The target is a mean nearest-neighbour distance of 2.0313 Å for ScGaInN3 (Imm2), within 0.0010 Å. We calculate with PBEsol in VASP 6.6.1 to locate the biaxial strain in the (001) plane that gives it. Runs are available at -2.4, -1.2, 0, +1.2 and +2.4 % and at no other setting.

A first calculation at 0 % gives 2.0422 Å.

With the value too high, the study turns to the side that the physics favours, because stretching a crystal usually moves its atoms apart. It runs −2.4 % and obtains 2.0288 Å.

With the target between the values at −2.4 % and 0 %, we try −1.2 %, between the two, and get 2.0356 Å.

No available setting meets the tolerance. The neighbouring settings −2.4 % and −1.2 % bracket the target of 2.0313 Å, yet both miss it. Of the two, −2.4 % comes closest at 2.0288 Å. Linear interpolation places the target at about −2.0 %.